Using MACE with MACE-MPA-0, the shear modulus is calculated for candidates from 12 crystals that contain nitrogen, one at a time, until one reaches 162.55 GPa within 4.00 GPa. The candidates and their formation energy, as obtained in earlier calculations, are tabulated below.

| candidate | structure | formation energy (eV/atom) |
|---|---|---|
| LiGeNO | Pca2_1 | -1.265 |
| In5BN6 | R3 | 0.036 |
| HfCr3N4 | Cmmm | -0.748 |
| Zr2HfCN2 | P3m1 | -1.528 |
| TaNbN | Cm | -0.891 |
| Zr2HfNbN4 | P-6m2 | -1.586 |
| ScAlGaIn3N6 | Cm | -0.544 |
| NbVN2 | Pmma | -0.971 |
| TaNb3N4 | C2/m | -0.962 |
| GaIn5As5N | Cm | -0.140 |
| TiVMo6N8 | P-3m1 | -0.582 |
| AlGa4N5 | I-4 | -0.712 |

Previous results show a tendency, within crystals that contain nitrogen, for a higher formation energy to go with a lower shear modulus. This informs the order in which candidates are examined. The search starts with NbVN2, which gives 138.76 GPa. With the value below the target, a candidate with a lower formation energy is needed, and Zr2HfCN2 (-1.528 eV/atom) gives 162.18 GPa. This crystal is therefore the one being looked for.